To find where the density of LiF (rock salt) equals 2.79 g/cm³ within 0.01 g/cm³, we vary the pressure and calculate each setting with PET-MAD-S 1.6 in UPET 0.3.1. We compute this quantity only at 0, 1.5, 3, 4.5 and 6 GPa.

Starting at 0 GPa, we obtain a value of 2.68 g/cm³.

The value so far is too low. Since pressure raises the density, the next run uses 1.5 GPa, which gives 2.74 g/cm³.

A linear estimate from the last two runs puts the target near 2.7 GPa, so we run at 3 GPa, the closest available setting, and obtain 2.79 g/cm³.

This run satisfies the tolerance and completes the search.